Tuning the maximum atomic spin moment of Ga2Fe3Co3C (P4mm) by pressure

This page records a search for the pressure that brings the maximum atomic spin moment of Ga2Fe3Co3C (P4mm) to 2.406 μB (tolerance 0.004 μB), using PBE as implemented in VASP. Calculations are available only at 0, 1.5, 3, 4.5 and 6 GPa.

The first run, at 0 GPa, gives 2.452 μB. The value from the first run, taken at an end of the range, was too high. Since the search cannot go further in that direction, it proceeds to 3 GPa, where the value is 2.413 μB. The previous step approached the target without reaching it. A run further along, at 4.5 GPa, gives 2.393 μB. The search ends without a setting that satisfies the tolerance. The target, 2.406 μB, falls between the results for the adjacent settings 3 GPa and 4.5 GPa. Of these, 3 GPa comes closest, giving 2.413 μB. Interpolating linearly, the target would be reached at approximately 3.5 GPa.

All of the runs discussed so far are collected in the table below, in chronological order.

| pressure (GPa) | max. spin moment of an atom (μB) |
|---|---|
| 0 | 2.452 |
| 3 | 2.413 |
| 4.5 | 2.393 |